# Finding the biaxial strain in the (001) plane that gives Sr2HfTiO6 (Amm2) a desired strain normal to the plane

We ask at which biaxial strain in the (001) plane the strain normal to the plane of Sr2HfTiO6 (Amm2) reaches 0.7 %, within 0.2 %, and answer this with PBE calculations in VASP. Runs are available at -2, -1, +1 and +2 % and at no other settings.

A first run at -2 % returns 1.6 %.

The value so far is too high. Since a crystal that is stretched in a plane usually gets thinner across it, the next run moved to +1 %, which gave -0.7 %.

The linear estimate based on the last two runs is about -0.8 %. Running at -1 %, the nearest setting on offer, gives 0.8 %.

This is close enough to 0.7 % to satisfy the tolerance, and the search stops at this point.